Searching among crystals that contain antimony for a prescribed formation energy

Among 11 crystals that contain antimony, a crystal with a formation energy of -0.1377 eV/atom within 0.0300 eV/atom is sought. The candidates are calculated one after another with PBEsol in ABINIT 10.8.3.

The mean atomic mass is already known for each candidate and is listed in the following table.

| candidate | mean atomic mass (u) |
|---|---|
| CuSbTe2 (R-3m) | 110.1 |
| GaInSb2N4 (Pm) | 60.5 |
| Na2NbSbO6 (R-3) | 35.7 |
| GaSb (rock salt) | 95.7 |
| AlGaSbAs (R3m) | 73.3 |
| LiSbS2 (P3m1) | 48.2 |
| Nb3Sb (Pm-3n) | 100.1 |
| Al5SbP4 (I-4) | 38.1 |
| Al3Ga3Sb2As3P (Cm) | 65.8 |
| Sb4Te2Se (R-3m) | 117.3 |
| Al2In4Sb3P3 (P3m1) | 81.0 |

For crystals that contain antimony, it is known from earlier results that the formation energy is mostly higher where the mean atomic mass is higher. This relation served as a guide in the search. The search is begun with Al3Ga3Sb2As3P, giving -0.2919 eV/atom. This result is too low, so a crystal with a higher mean atomic mass is taken next: AlGaSbAs, with a mean atomic mass of 73.3 u. It gives -0.2312 eV/atom. The last two results, joined by a straight line, indicate a mean atomic mass of approximately 84.9 u. The candidate closest to this, Al2In4Sb3P3 (81.0 u), gives -0.1394 eV/atom. This crystal is therefore the one that was sought, and the search was concluded after three runs.